Setting the volume per atom of MnNiRhSn (F-43m) by pressure

The target is a volume per atom of 13.0 Å³ for MnNiRhSn (F-43m), within 0.1 Å³. I varied the pressure and calculated each setting with PBEsol in VASP. Any run would have to use one of 0, 5, 10, 15 and 20 GPa.

I started at 0 GPa. That gives 14.2 Å³. The current value is too high. The relevant fact here is that pressure lowers the volume per atom. Following it, the next setting is 5 GPa. That run gives 13.9 Å³.

The linear estimate from the last two runs is about 20.0 GPa. I used 20 GPa, the closest setting, and got 13.0 Å³. This one is within the tolerance. The search is finished.